Setting the volume per atom of InAgAu2Sn (P3m1) by varying the pressure

We search for the pressure at which the volume per atom of InAgAu2Sn (P3m1) equals 21.48 Å³ within 0.08 Å³, using PBE in VASP. Runs can only be done at 0, 2, 4 and 6 GPa. Nothing in between is available.

We start at 0 GPa and obtain 22.64 Å³. So far the result is too high. It is known that pressure lowers the volume per atom. This points to 2 GPa as the next setting, and it gives 21.98 Å³. A straight line through the last two runs reaches the target at about 3.5 GPa. The nearest available setting is 4 GPa, which gives 21.44 Å³. The target of 21.48 Å³ is met within the tolerance, and the search finishes after three runs.